Sb4Te3S3 (C2/m): the strain along [001] under uniaxial stress that gives a chosen mean nearest-neighbour distance

The mean nearest-neighbour distance of Sb4Te3S3 (C2/m) should reach 2.7882 Å within 0.0005 Å. The strain along [001] under uniaxial stress is varied to find the point. Method: SevenNet-0+D3(BJ), program: SevenNet 0.13.0. The choice is limited to -2.4, -1.2, 0, +1.2 and +2.4 %. Runs at other settings are not possible.

Run 1, at 0 %: 2.7856 Å. The value so far is too low. It is known that stretching a crystal usually moves its atoms apart. So the next setting is +2.4 %. It gives 2.7903 Å. By a straight line through the last two results, the target lies near +1.3 %. +1.2 % is the closest setting available. It yields 2.7881 Å. The target was 2.7882 Å. This result is within the tolerance. No further runs are needed.